### Selecting from sheets that contain sulfur by electron affinity

The task is to find a crystal with an electron affinity of 4.673 eV, within 0.070 eV, among 11 sheets that contain sulfur. The electron affinity of each candidate is computed separately with PBE in SIESTA 5.4.2. The band gap of each candidate is known from earlier calculations and is listed below.

| candidate | band gap (eV) |
|---|---|
| NbInS4 | 0.216 |
| Zr3TiS8 | 0.705 |
| Ge2SeS | 1.452 |
| Zr3HfS8 | 1.155 |
| MnPS3 | 0.411 |
| ZrS2 | 1.140 |
| MnBi2S4 | 0.984 |
| Hf3Se2S4 | 0.935 |
| As2S3 | 1.044 |
| BiSBr | 1.630 |
| Al2SeS | 2.143 |

For sheets that contain sulfur, earlier results indicate that the electron affinity is mostly smaller where the band gap is larger. The choice of candidates follows this trend.

The first run concerns As2S3 and gives 4.490 eV. This is too low, so a crystal with a smaller band gap is tried next: Hf3Se2S4, whose band gap is 0.935 eV. It gives 4.990 eV. The value exceeds the target, so the choice moves to a larger band gap. MnBi2S4 (0.984 eV) gives 4.716 eV. This crystal is the one sought, and the search ends.